**Finding a crystal with a given formation energy among crystals that contain titanium**

Here we search for a formation energy of -2.685 eV/atom, within 0.100 eV/atom, among 12 crystals that contain titanium. Candidates are calculated one at a time with SevenNet-0 in SevenNet 0.13.0. The table below lists the mean nearest-neighbour distance for each candidate, taken from earlier calculations.

```
candidate           mean nearest-neighbour distance (Å)
Ti3Co2NiSi3 (Amm2)                                2.414
Hf2TiPb3O9 (P3m1)                                 2.093
TiNbO4 (I-4m2)                                    2.008
ZrTi3O8 (Pmmm)                                    1.982
Sr2TiSnO6 (Fm-3m)                                 2.152
TiAuPd (Cmme)                                     2.717
ZrHfTi2O8 (P2)                                    1.965
HfTi2MoN4 (P4mm)                                  2.105
SrYTiB2O7 (R3)                                    1.605
BaSrHfTiO6 (F-43m)                                2.180
Ti5Pt5Si2Ge3 (R3m)                                2.559
Ba2TiNbTe6 (P-3m1)                                3.010
```

Earlier results tell us something useful here: among crystals that contain titanium, the formation energy is mostly higher when the mean nearest-neighbour distance is larger. The choice of candidates follows this trend.

Our first run is for TiAuPd, which gives -0.555 eV/atom. The result is above the target. We therefore pick a crystal with a smaller mean nearest-neighbour distance, ZrHfTi2O8 (1.965 Å), and get -3.257 eV/atom. Drawing a straight line through the last two points, we expect the target at a mean nearest-neighbour distance of about 2.124 Å. We pick HfTi2MoN4, whose mean nearest-neighbour distance of 2.105 Å is nearest, and get -1.367 eV/atom. A linear estimate gives a mean nearest-neighbour distance of about 2.007 Å for the target. The nearest remaining candidate is TiNbO4 (2.008 Å), which gives -2.763 eV/atom. This is within the tolerance, so this crystal is the one we were looking for.